The target is a density of 2.5 g/cm³ within 0.4 g/cm³. Candidates are 16 crystals of three elements, calculated successively with PBEsol in VASP.

Already known for all candidates is the mean atomic mass, shown below.

```
candidate  structure  mean atomic mass (u)
YTiO3       P6_3/mmc                  37.0
TiW3Si8         Immm                  68.7
TaAlAs            C2                  94.3
GaIrRe6       P4/mmm                 172.4
CePd2Si2      I4/mmm                  81.8
TaSi2Ge3        P3m1                  75.8
SiGe2Sn         Pmm2                  73.0
Mg10AlAs        Amm2                  28.7
Hf3Ge3N8          Pm                  61.8
K3AuGe4         Pmmn                  75.6
Y2BiP3         P-6m2                  80.0
VTlO3           Pbcm                  60.7
ZrTiN2          P2/m                  41.8
HfPbO3          I4/m                  86.7
Pt2SiSn       Pmc2_1                 134.2
Li4BrCl3      P4/mmm                  26.8
```

For crystals of three elements, earlier results link a higher mean atomic mass mostly to a higher density. This guides the selection.

1. For Pt2SiSn, the first candidate, the density is 12.8 g/cm³.
2. To lower the result, the next candidate has a lower mean atomic mass: ZrTiN2 at 41.8 u, yielding 6.5 g/cm³.
3. Since the value lies above the target, we turn to Li4BrCl3, whose mean atomic mass is lower at 26.8 u. It gives 2.5 g/cm³.

This crystal fulfils the requirement, and the search is complete after three runs.